Step by step: setting the shortest interatomic distance of SiC (zinc blende) with the isotropic strain

For SiC (zinc blende), we want to find the isotropic strain at which the shortest interatomic distance comes to 1.915 Å, within 0.004 Å. We answer this with calculations using PBEsol in the unnamed code. It helps to know from the start that runs are possible only at -3, -2, -1.5, -1, -0.5, 0, +0.5, +1.5, +2, +2.5 and +3 % and at no setting in between.

The first run, at 0 %, gives 1.887 Å.

At this point the result is too low. Here a basic fact helps us: stretching the lattice lengthens the bonds. Following it, we choose +0.5 % for the next run and obtain 1.896 Å.

The last two runs define a straight line, and that line reaches the target near +1.56 %. The closest setting on offer is +1.5 %. It gives 1.915 Å.

We have reached 1.915 Å within the tolerance, and the search ends here.

It helps to see all the runs side by side, so they are summarized below in the order in which they were done.

```
strain (%)  shortest distance (Å)
0                           1.887
0.5                         1.896
1.5                         1.915
```